### Screening crystals that contain beryllium for a target band gap

The 11 crystals that contain beryllium are searched for a band gap of 0.660 eV, within 0.100 eV, by calculating one candidate at a time with HSE06 in VASP. All calculations use structures relaxed earlier with r2SCAN. The candidates, with their known mean atomic mass:

```
candidate           mean atomic mass (u)
ZnBePb2As4 (I-4)                    98.6
BeCdPb2As4 (I-42m)                 104.4
Be5CdTe6 (P31m)                     76.9
BeSiN2 (I-42d)                      16.3
Mg4BeSe5 (I-4)                      50.1
Be2TeSe (P-4m2)                     56.1
Be2TeSe (I-42d)                     56.1
MgBeC4 (Cmmm)                       13.6
Mg4BeCdTe6 (Cm)                     82.0
ZnBeSe2 (P-4m2)                     58.1
MgBe3Te4 (P-43m)                    70.2
```

Among crystals that contain beryllium, those with a higher mean atomic mass have mostly had a smaller band gap in earlier results, and the choice of candidates follows this.

For Mg4BeSe5, the first candidate, the band gap is 3.748 eV.

The result is too high, so BeCdPb2As4 follows, with a higher mean atomic mass of 104.4 u. It yields 0.000 eV.

A straight line through the last two results puts the target at a mean atomic mass of about 94.8 u. Of those left, ZnBePb2As4 comes nearest (98.6 u) and gives 0.193 eV.

A straight line through the last two points calls for a mean atomic mass of about 84.6 u. Mg4BeCdTe6, whose mean atomic mass is 82.0 u, comes nearest and gives 2.994 eV.

Search ended without a match after four runs. From the results and the search rule, the wanted crystal should have a mean atomic mass between 82.0 u and 98.6 u, but no untried candidate falls in that range. Closest result: ZnBePb2As4, at 0.193 eV.